Which of 10 crystals of three elements has a maximum zone-centre phonon frequency without LO shift of 366.74 cm⁻¹, within 20.00 cm⁻¹? The maximum zone-centre phonon frequency without LO shift is calculated for one candidate at a time with GFN1-xTB in tblite. The table below gives the bulk modulus of each candidate, taken from earlier calculations.

| candidate | structure | bulk modulus (GPa) |
|---|---|---|
| Ti2VC3 | Immm | 259.6 |
| Si4SnC5 | I-4 | 193.4 |
| Hf2Ti5N7 | Immm | 214.6 |
| In5BP6 | Cm | 73.1 |
| B5P3N2 | Imm2 | 220.5 |
| Si4SnC5 | Imm2 | 194.6 |
| In2AsP | C2 | 59.9 |
| In3AsP2 | P3m1 | 62.3 |
| Al8As5P3 | Amm2 | 68.7 |
| Al6AsP5 | P-4m2 | 69.5 |

In crystals of three elements, bulk modulus and maximum zone-centre phonon frequency without LO shift mostly rise together, according to earlier results. So a higher bulk modulus points to a higher maximum zone-centre phonon frequency without LO shift. This guides the choice.

The first calculation, for In3AsP2, gives 337.00 cm⁻¹. The result lies below the target. Next is In5BP6, with a higher bulk modulus of 73.1 GPa. It gives 532.64 cm⁻¹. The result lies above the target. Next is Al8As5P3, with a lower bulk modulus of 68.7 GPa. It gives 411.25 cm⁻¹. Nothing was found in three runs. By the search rule and the results so far, the bulk modulus of the wanted crystal lies between 62.3 GPa and 68.7 GPa. No candidate left to try falls there. The closest was In3AsP2's, 337.00 cm⁻¹.